## Selecting from crystals that contain sulfur by minimum direct gap

Which of 11 crystals that contain sulfur has a minimum direct gap of 5.991 eV, within 0.100 eV? We calculate the minimum direct gap candidate by candidate with r2SCAN+D4 in the unnamed code.

The following table gives the formation energy of the candidates, as obtained in earlier calculations.

```
candidate  structure  formation energy (eV/atom)
H8C13S          P2/c                      −0.021
Na2SO4          Fddd                      −2.015
Be2InCuS4      I-42m                      −0.951
KAuS            Cmcm                      −0.885
Ga4TeSe2S       P3m1                      −0.611
Sb2TeSeS         R3m                      −0.188
In2SeS         P-3m1                      −0.708
AlAgSiS4         I-4                      −0.903
AlAgS2      P6_3/mmc                      −0.917
H3C4S2NO         P-1                      −0.201
GaInS2        P6_3mc                      −0.759
```

Among crystals that contain sulfur, a higher formation energy has mostly gone together with a smaller minimum direct gap in earlier results, and the search makes use of this.

The search opens with Be2InCuS4. Its minimum direct gap is 2.107 eV. This is too low, so we take a crystal with a lower formation energy next: Na2SO4, whose formation energy is −2.015 eV/atom. It gives 6.030 eV. With its value inside the tolerance around the target of 5.991 eV, this crystal completes the search after two runs.